We look for the share of Ca replaced by Ba at which CaF2 (fluorite) has a maximum gap near the Fermi level of 6.15 eV, within 0.04 eV, using LDA calculations in GPAW. All structures were taken after a relaxation with HSE06. Calculations are available only at the following settings: 0, 6.25, 12.5 and 25 %.

The first run, at 0 %, gives 6.88 eV. Starting at an extreme setting gave a value above the target. The remaining candidates therefore all lie on one side, and 6.25 % is tried next. The result is 6.79 eV.

The last step went the right way but not far enough, so 12.5 % comes next. It gives 6.58 eV. Drawing a straight line through the last two results puts the target near 25.3 %. At the nearest setting, 25 %, the result is 6.14 eV. Here the result meets the tolerance, and the search ends.